### Film height of Ge2Sn2Te3Se (single layer) as a function of biaxial strain in its plane

The biaxial strain in its plane is sought at which the film height of Ge2Sn2Te3Se (single layer) comes to 8.77 Å, to within 0.01 Å. Runs use rev-vdW-DF2 with VASP. The answer is limited to the computed settings, which are -0.8, 0, +0.8 and +1.6 %.

At 0 %, the starting point, the result is 8.84 Å. Above target, direction unknown: a run at −0.8 % gives 8.91 Å. A linear estimate through the last two points gives about +0.80 %, so the next run is at +0.8 %. It yields 8.77 Å. This satisfies the tolerance. No more settings are tried.